Candidates are taken from 8 crystals that contain gallium and calculated one by one with SevenNet 0.13.0 at the SevenNet-0 level, until one has a formation energy within 0.07 eV/atom of -0.73 eV/atom. The following table lists the known mean atomic mass of each candidate.

```
candidate,structure,mean atomic mass (u)
Ga2Pt,antifluorite,111.5
La2AlGaO6,R-3,47.1
GaAlN2,P3m1,31.2
Sc7GaN8,Pmm2,31.0
AlGaIn2Se6,Cm,80.0
TiGaO3,R3c,33.1
Nb2GaC,P6_3/mmc,66.9
Zr4AlGaC2,P-6m2,60.7
```

The choice of the next candidate follows a trend seen in earlier results for crystals that contain gallium: a higher mean atomic mass mostly comes with a higher formation energy.

1. Sc7GaN8 is calculated first. Result: -1.51 eV/atom.
2. This is too low, so a crystal with a higher mean atomic mass is next: Zr4AlGaC2, with 60.7 u. It gives -0.72 eV/atom.

With -0.72 eV/atom, Zr4AlGaC2 meets the target of -0.73 eV/atom after two runs.